Matching a required electron affinity within a set of sheets that contain platinum

An electron affinity of 5.57 eV, with a tolerance of 0.03 eV, is to be found among 10 sheets that contain platinum. Each candidate is calculated separately with PBE+D3(BJ) in VASP.

Values of mean nearest-neighbour distance known from earlier calculations are listed below for each candidate:

```json
[
  {"candidate": "HfPt3Se8", "form": "single layer", "mean nearest-neighbour distance (Å)": 2.5358},
  {"candidate": "PtSnSe2S2", "form": "single layer", "mean nearest-neighbour distance (Å)": 2.4799},
  {"candidate": "Pt5Se8S2", "form": "2 layers", "mean nearest-neighbour distance (Å)": 2.4743},
  {"candidate": "ZrPtSn2Se8", "form": "2 layers", "mean nearest-neighbour distance (Å)": 2.5809},
  {"candidate": "PtO2", "form": "5 layers", "mean nearest-neighbour distance (Å)": 2.0453},
  {"candidate": "PtTe2", "form": "parallel, Te over Te", "mean nearest-neighbour distance (Å)": 2.6902},
  {"candidate": "HfPtS4", "form": "3 layers", "mean nearest-neighbour distance (Å)": 2.4314},
  {"candidate": "Pt3SnSe6S2", "form": "2 layers", "mean nearest-neighbour distance (Å)": 2.4823},
  {"candidate": "Zr2PtSnS8", "form": "2 layers", "mean nearest-neighbour distance (Å)": 2.4659},
  {"candidate": "PtSeS", "form": "3 layers", "mean nearest-neighbour distance (Å)": 2.4315}
]
```

Previous results on sheets that contain platinum were used as a guide. For these, a larger mean nearest-neighbour distance has mostly been accompanied by a smaller electron affinity. A first calculation for Zr2PtSnS8 yields 5.24 eV. Too low a value is obtained, so the search moves to a smaller mean nearest-neighbour distance. HfPtS4, at 2.4314 Å, gives 5.14 eV. With HfPtS4, the value moved away from the target, which the rule of thumb did not predict. Mean nearest-neighbour distance therefore does not account for everything, and more candidates are tried. To bring the result up, PtO2 was tried, having a smaller mean nearest-neighbour distance of 2.0453 Å. It gives 5.56 eV. This crystal is thus the one that was sought, found after three runs.